This entry records a search over biaxial strain in the (001) plane for CsHgF3 (cubic perovskite). The target is a mean nearest-neighbour distance of 2.4858 Å, within 0.0006 Å, and each run is a PET-MAD-S 1.6 calculation in UPET. The available runs cover -1, 0, +1 and +2 % and nothing in between.

I start at 0 % and get 2.4831 Å. With the value too low, I used what is known from physics: stretching a crystal usually moves its atoms apart. That pointed me to +1 %, and the run gave 2.4845 Å. A straight line through the last two runs reaches the target at about +1.9 %. The nearest setting available is +2 %, which gives 2.4873 Å. Neither +1 % nor +2 % gives a result within the tolerance, although these neighbouring settings bracket the target of 2.4858 Å. +1 % is the closer of the two, with 2.4845 Å. If the value changes linearly between them, the target lies at about +1.5 %.